# A search over crystals that contain phosphorus for a chosen Young's modulus

We search 13 crystals that contain phosphorus for a Young's modulus of 93 GPa, allowing a deviation of 8 GPa. The calculations, one candidate at a time, use PET-OMAD-S in UPET. Earlier calculations already give the formation energy for each candidate, as listed in the following table.

```
candidate   structure  formation energy (eV/atom)
In4AsP3         P-43m                      -0.199
Ga4InAs2P3         Cm                      -0.320
B5P3N2            R3m                      -0.338
TaNbMo4P6          Cm                      -0.850
AlIn4BP6         P3m1                      -0.069
MgHfP2           R-3m                      -0.951
In3BP4          P-43m                      -0.079
Al6SbAs3P2         Cm                      -0.409
B5SbAs2P2         R3m                      -0.037
Ga3AsPN          P3m1                      -0.188
Ga5Sb4P           R3m                      -0.136
Sc2PC2         I4/mmm                      -0.542
AlIn2Bi2P       I-4m2                       0.029
```

Since earlier results for crystals that contain phosphorus show that those with a higher formation energy mostly have a lower Young's modulus, we let the formation energy guide our choice. We begin the search with Sc2PC2, obtaining a Young's modulus of 175 GPa. Too high. A crystal with a higher formation energy should bring us closer, so we try Ga4InAs2P3 with -0.320 eV/atom, which gives 94 GPa. The search among the crystals is complete, since this one meets the target of 93 GPa.